The target is a mean nearest-neighbour distance of 2.9473 Å for LaCl3 (P6_3/m), with a tolerance of 0.0010 Å. The biaxial strain in the (0001) plane is varied, and each setting is calculated with PBE in VASP 6.6.1. Only the values 0, +1.2, +2.4 and +3.6 % can be sampled in the calculations.

The search begins at 0 %, which gives 2.9568 Å. Run one used the outermost setting, and the value came out too high. The remaining settings are all on one side. The search moved to +1.2 %. This run gave 2.9472 Å.

The result is within the tolerance, so the search stops. In total we made two runs. The runs, interpolated, place an exact 2.9473 Å at about +1.19 %.